## Candidate search for a given surface energy among films that contain indium

Among 14 films that contain indium, one with a surface energy of 0.683 J/m² ± 0.070 J/m² is sought. Each candidate is calculated in turn, using PBE in VASP. The table below lists the mean nearest-neighbour distance of every candidate, taken from earlier calculations.

\begin{tabular}{lrrr}
\hline
candidate & crystal structure & film & mean nearest-neighbour distance (Å) \\
\hline
In2Ni(101) & I4/mcm & 4.2 Å & 2.6396 \\
InAs(110) & zinc blende & 17.5 Å & 2.6663 \\
In5As4P(11-20) & R3m & 6.5 Å & 2.6374 \\
In4CoAu(11-20) & R-3m & 6.8 Å & 2.6665 \\
Al3InCu2(110) & Fmm2 & 8.8 Å & 2.5486 \\
YScIn2N4(010) & C2/m & 6.7 Å & 2.1627 \\
InN(110) & rock salt & 6.7 Å & 2.2342 \\
InCuSe2(100) & Pmn2\_1 & 6.2 Å & 2.4564 \\
ScAl2InN4(11-20) & R-3m & 7.7 Å & 2.0382 \\
AlIn2P3(10-10) & P-3m1 & 6.6 Å & 2.5551 \\
NbInO4(001) & P2/c & 7.8 Å & 1.9416 \\
AlInO3(10-10) & P6\_3/mmc & 8.5 Å & 1.9216 \\
Sc3In2N5(100) & C2/m & 18.7 Å & 2.2138 \\
Sc2Al2InN5(110) & C2/m & 5.9 Å & 1.9299 \\
\hline
\end{tabular}

For films that contain indium, earlier results indicate that surface energies mostly fall as mean nearest-neighbour distances rise. Candidates are chosen accordingly. The search begins with ScAl2InN4(11-20), which gives 2.170 J/m². Too high. Next is In4CoAu(11-20), with the larger mean nearest-neighbour distance of 2.6665 Å, giving 0.714 J/m². This crystal matches the target of 0.683 J/m². The search ends after two runs.